## Determination of the biaxial strain in the (001) plane at which CdTe (zinc blende) attains a target in-plane stress

For CdTe (zinc blende), the biaxial strain in the (001) plane giving an in-plane stress of -0.412 GPa, with a tolerance of 0.090 GPa, was searched for. The calculations were carried out at the PBEsol level using CP2K. The accessible settings are restricted to -2, -1, +1 and +2 %, and no runs are possible at any other value.

At +2 %, a value of 0.804 GPa was obtained in the first run.

So far the result is too high. It is known that more stretching needs more tensile stress. Accordingly, -1 % is chosen as the next setting, and -0.435 GPa is obtained. This lies within the tolerance, and the search is ended.